Finding the biaxial strain in the (100) plane at which Sc2TeS2 (Immm) reached a chosen volume per atom

This search looked for the biaxial strain in the (100) plane that gave Sc2TeS2 (Immm) a volume per atom of 25.252 Å³, within 0.080 Å³. The volume per atom was calculated with PBEsol, using VASP. The only settings at which runs could be carried out were 0, +1.5, +3 and +4.5 %.

The first setting tried was 0 %, and the result was 24.176 Å³. At this point the value was too low. From physics, stretching a crystal usually gives it more volume. Following this, +1.5 % was run next and gave 24.709 Å³. A linear estimate from the last two runs put the target at about +3.0 %. The closest setting available was +3 %, and the run there gave 25.266 Å³. As this was close enough to 25.252 Å³, the search was finished.